The problem is to find which of 14 crystals of three elements has a mean nearest-neighbour distance of 2.4077 Å, within 0.0300 Å. The mean nearest-neighbour distance is calculated with PBEsol in GPAW 26.7.0, for one candidate at a time. The mean atomic mass of each candidate is already known and is listed below.

| candidate | mean atomic mass (u) |
|---|---|
| GeSn2Pb (I2_12_12_1) | 129.3 |
| Mn3AlN (Pm-3m) | 41.2 |
| HfZnP2 (R3m) | 76.5 |
| CuPbTe2 (P4/mmm) | 131.5 |
| LiAsSe2 (P4/mmm) | 60.0 |
| LaFeO3 (cubic perovskite) | 48.6 |
| Ge4SeS7 (R3m) | 49.5 |
| NiIr2Si6 (Immm) | 68.0 |
| In2Au2Sn (P-3m1) | 148.5 |
| Cu4BrCl3 (P3m1) | 55.1 |
| GaInPt (half-Heusler) | 126.5 |
| ScTiH4 (R-3m) | 16.1 |
| Hf3CN2 (C2/m) | 95.9 |
| Hf5TaC4 (P-3m1) | 112.1 |

Earlier results for crystals of three elements show that those with a higher mean atomic mass mostly have a larger mean nearest-neighbour distance as well. This guides the choice of the next candidate.

The first calculation, for Cu4BrCl3, yields a mean nearest-neighbour distance of 2.3057 Å.

As the result is too low, we proceed to NiIr2Si6, whose mean atomic mass of 68.0 u is higher. The calculation gives 2.3752 Å.

From a linear estimate based on the last two results, the target should lie at a mean atomic mass of about 74.0 u. The nearest candidate left is HfZnP2 (76.5 u), which gives 2.4052 Å.

This crystal is therefore the one sought, and the search ends here.